The goal is a change in volume per atom of 0.653 %, within 0.100 %, found among 11 point defects in crystals that contain sulfur. The change in volume per atom of each candidate is calculated in turn with PBE+D3(BJ) in the unnamed code. Earlier calculations give the distance to the site's neighbours for each candidate:

```
candidate    crystal structure                                                                defect  mean distance to neighbours (Å)
GeSeS                    P-3m1                                                              4.17% In                             2.69
Pt4TeSe6S                 P3m1                                            Bi-doped, cell of 48 atoms                             2.73
WS2                   P6_3/mmc  Br-doped, +2.4% biaxial strain in the (0001) plane, cell of 24 atoms                             2.65
NbWMo2S8                    Cm                                             P-doped, cell of 24 atoms                             2.43
Pt2TeSe2S                 P3m1                                                              11.1% Cl                             2.55
Ga3InSeS3                 P3m1                                             I-doped, cell of 32 atoms                             2.81
Mo4Te3Se2S3                 Cm                                            Bi-doped, cell of 24 atoms                             2.88
Nb2SeS3                   P3m1                                                              8.33% Ta                             2.52
Nb2W2Se3S5                P3m1                                                                 25% V                             2.43
Ga4Se3S                   P3m1                                                              6.25% Pb                             2.76
Ti2SnS6                  P-3m1                                                              16.7% Bi                             3.04
```

Earlier results for point defects in crystals that contain sulfur show that those with a larger distance to the site's neighbours mostly have a larger change in volume per atom. We use this to choose the next candidate. Candidate one is Pt2TeSe2S with 11.1% Cl, which gives -0.071 %. The value falls short, so we pick Br-doped WS2, with a larger distance to the site's neighbours of 2.65 Å. Its result is 0.729 %. Found it after two runs. The search ends.